# Searching point defects in crystals that contain selenium for a given change in volume per atom

Our target is a change in volume per atom of −2.6 %, within 0.2 %, among 10 point defects in crystals that contain selenium. The change in volume per atom is calculated one crystal at a time with r2SCAN+rVV10 in VASP.

The table lists the distance to the site's neighbours of each candidate, as known from earlier calculations.

| candidate | crystal structure | defect | mean distance to neighbours (Å) |
|---|---|---|---|
| ZrHf2Se4S2 | P3m1 | Sc-doped, cell of 36 atoms | 2.6337 |
| WMoTe2Se2 | P3m1 | S-doped, cell of 36 atoms | 2.4232 |
| GaSe | R3m | 12.5% Br, −1.5% biaxial strain in the (0001) plane | 2.7216 |
| Ge2Sn2Se3S | Pm | 8.33% As | 2.6378 |
| NbMo3Se8 | Pmm2 | Te-doped, cell of 24 atoms | 2.7110 |
| NiTeSe | P3m1 | Co-doped, cell of 27 atoms | 2.4465 |
| HfSeS | Cm | 16.7% N | 2.0416 |
| NbWSe4 | P-6m2 | 25% P | 2.4021 |
| SnSeS | P3m1 | Bi-doped, cell of 24 atoms | 2.7301 |
| Ge2Sb4Te7Se | Pm | I-doped, cell of 28 atoms | 3.1788 |

We can use a trend from earlier results. For point defects in crystals that contain selenium, the change in volume per atom is mostly larger where the distance to the site's neighbours is larger.

Starting with Co-doped NiTeSe, we get 0.1 %. Above the target, so we choose HfSeS with 16.7% N, whose distance to the site's neighbours of 2.0416 Å is smaller, and obtain −3.3 %. That is too low, so next we take a crystal with a larger distance to the site's neighbours: NbWSe4 with 25% P, whose distance to the site's neighbours is 2.4021 Å. It gives −2.6 %. That does it: NbWSe4 with 25% P gives −2.6 %, within tolerance, after three runs.